The aim is to find the biaxial strain in the (001) plane that brings the strain normal to the plane of TaW6 (I4/mmm) to 0.7 %, with a tolerance of 0.1 %. Runs were done with EAM in LAMMPS 22 Jul 2025. Apart from -1.5, -0.75, +0.75 and +1.5 %, no settings are accessible to the runs.

Starting at −1.5 %, the result is 1.4 %. The value so far is too high. Since a crystal that is stretched in a plane usually gets thinner across it, the next run uses −0.75 %, which gives 0.7 %. The result is close enough to the target of 0.7 %, and two runs were needed in total.